## Finding the share of Al replaced by Ga for a set band gap in ScAl2InO6 (R3)

The search varies the share of Al replaced by Ga until the band gap of ScAl2InO6 (R3) matches 3.38 eV within 0.02 eV, using revTPSS in VASP. The geometries rest on a prior relaxation with PBE, a different method from the one used for the values. Runs are possible at 0, 25, 50, 75 and 100 % only.

The first run, at 25 %, gives 3.33 eV. Too low so far. Since one run cannot show the direction, the search tries 75 % next, which gives 2.83 eV. That step led away from the target, so the search turns to 0 % and obtains 3.44 eV. The settings 0 % and 25 % are neighbours, and the target of 3.38 eV lies between their results, but neither result falls within the tolerance. The closest is 25 %, with 3.33 eV. A straight line between the two results reaches the target at about 14 %.